**Finding the pressure at which Ru (hcp) has the desired lattice parameter a**

Calculations with PET-MAD-S 1.6, run in UPET, are used to find the pressure that gives Ru (hcp) a lattice parameter a of 2.6872 Å within 0.0020 Å. The runs are restricted to the settings 0, 2.5, 5 and 10 GPa. Intermediate values cannot be computed.

The first run, at 10 GPa, gives 2.6699 Å. It is known that pressure usually shortens the lattice parameters. With the current value too low, this points to 2.5 GPa as the next setting, which gives 2.6945 Å. A linear estimate through the two latest runs gives about 4.7 GPa. The run at the nearest setting, 5 GPa, yields 2.6859 Å. Since this is within the tolerance, the search is closed, having taken three runs in total.